At which biaxial strain in the (001) plane the strain normal to the plane of Zr3HfTi2N6 (Amm2) comes to 2.0 %, within 0.2 %, is settled here by calculations with MACE-MPA-0 in MACE 0.3.16. Within this work, runs are possible at -3, -1.5, +1.5 and +3 % and at no other settings.

First, +1.5 % is tried, giving -0.9 %. It is known that a crystal that is stretched in a plane usually gets thinner across it. With the present value too low, the next run therefore uses -3 %, which yields 2.1 %. With this value inside the tolerance, the search is complete after two runs.